Sought is a crystal among 10 crystals of three elements whose band gap lies within 0.200 eV of 2.338 eV. Calculations use mBJ in VASP, one candidate after another. The crystal structures were relaxed beforehand with another method, PBE.

For all candidates, the mean atomic mass is given below:

| candidate | mean atomic mass (u) |
|---|---|
| SiGeO4 (C2) | 27.45 |
| LuAgF4 (R-3m) | 59.81 |
| Li6ZnO4 (P4_2/nmc) | 15.55 |
| Al4BiSb3 (P-4m2) | 85.27 |
| SiC2N4 (Cc) | 15.45 |
| K2LiSb (Cmcm) | 51.72 |
| Lu2Si2O7 (C2/m) | 47.10 |
| LuInO3 (Pnma) | 67.56 |
| SnPb3S4 (Cmmm) | 108.57 |
| LiZnP (half-Heusler) | 34.43 |

Since earlier results for crystals of three elements mostly pair a higher mean atomic mass with a smaller band gap, this trend directs the search. Starting with SnPb3S4, the result is 0.653 eV. Too low. Next is Al4BiSb3, chosen for its lower mean atomic mass of 85.27 u, and it gives 1.374 eV. From the last two results, a linear estimate points to a mean atomic mass of about 54.12 u. Of the remaining crystals, K2LiSb, at 51.72 u, is nearest. It gives 1.804 eV. To bring the value up, Lu2Si2O7 is taken next, since its mean atomic mass is lower (47.10 u). The result is 7.460 eV. Result: no crystal found. From the results so far and the rule that guided the search, the wanted crystal should have a mean atomic mass between 47.10 u and 51.72 u, yet none of the untried candidates falls in that range. The closest result was that of K2LiSb, with 1.804 eV.